## Among crystals of space group P4/mmm, one crystal with the wanted density of states near the Fermi level

Among 12 crystals of space group P4/mmm, a crystal is sought whose density of states near the Fermi level is 0.274 states/eV per atom, within 0.020 states/eV per atom. Each candidate is calculated in turn with mBEEF, using VASP 6.6.1. The following table lists the mean atomic mass of each candidate, which is already known.

```
candidate,mean atomic mass (u)
Ca2TaFeO6,41.3
NbWMo2,117.2
TaCo2Ru,100.0
Sr2TaFeO6,50.8
LaYTi2O6,42.0
BaSrTa2O6,68.3
TaAu3,193.0
YGa5Co,70.9
Al3NiRh2,57.6
Ba2TaFeO6,60.7
SrAl2SnO6,35.6
NbVMo2,83.9
```

Earlier results for crystals of space group P4/mmm show that those with a higher mean atomic mass mostly have a higher density of states near the Fermi level. This guides the choice of candidates.

Starting with TaAu3, the result is 0.505 states/eV per atom. The value lies above the target. The next candidate has a lower mean atomic mass: TaCo2Ru, at 100.0 u, which gives 0.812 states/eV per atom. Contrary to expectation, the result for TaCo2Ru moved away from the target. This shows that the mean atomic mass alone is not decisive. The search proceeds. As the value is above the target, SrAl2SnO6 is tried next, having a lower mean atomic mass (35.6 u). It yields 0.151 states/eV per atom. A linear estimate places the target at a mean atomic mass of about 47.6 u. Among the remaining candidates, Sr2TaFeO6 is nearest with 50.8 u, and its result is 0.146 states/eV per atom. The result for Sr2TaFeO6 moved away from the target, contrary to the rule of thumb. The mean atomic mass therefore does not decide the matter alone. The search continues. As the value is below the target, YGa5Co is tried next, having a higher mean atomic mass (70.9 u). It yields 0.267 states/eV per atom. With 0.267 states/eV per atom, YGa5Co meets the target of 0.274 states/eV per atom. In all, five runs were made.